Which of 15 crystals of space group Fm-3m has a volume per atom of 32.8 Å³, within 0.8 Å³? The volume per atom is calculated with PBEsol in VASP, one candidate at a time.

Listed below is the mean atomic mass, already available, for each candidate.

| candidate | mean atomic mass (u) |
|---|---|
| K2PdF6 | 33.2 |
| KB3H3 | 10.7 |
| Ba2TaBiSe6 | 113.8 |
| Ba2IrBiO6 | 77.2 |
| K2TaPO6 | 38.6 |
| Cs2WBr6 | 103.2 |
| CaPbF6 | 45.2 |
| Ba2TiMoO6 | 51.4 |
| Sc6TlSnB2 | 61.4 |
| Ca2LaNbO6 | 40.8 |
| Rb2SeCl6 | 51.4 |
| K2GaTlBr6 | 83.2 |
| Cs2LaAgCl6 | 72.5 |
| NaSbF6 | 32.3 |
| Ti6Ni16Ge7 | 59.8 |

Earlier results for crystals of space group Fm-3m show that those with a higher mean atomic mass mostly have a larger volume per atom. This guides the choice. For the first candidate, Rb2SeCl6, the calculated volume per atom is 27.5 Å³. To raise the value, a candidate with a higher mean atomic mass is taken: Cs2LaAgCl6, at 72.5 u. The result is 31.6 Å³. The last two results, taken on a straight line, point to a mean atomic mass near 78.7 u. The next candidate is therefore Ba2IrBiO6, at 77.2 u, which gives 15.2 Å³. Ba2IrBiO6 does not follow the expected trend, since its result lies further from the target. The mean atomic mass is not the only influence. The search is continued. Since the value is too low, the search moves to a higher mean atomic mass. Cs2WBr6, with 103.2 u, gives 32.7 Å³. This crystal fulfils the condition. The search ends after four runs.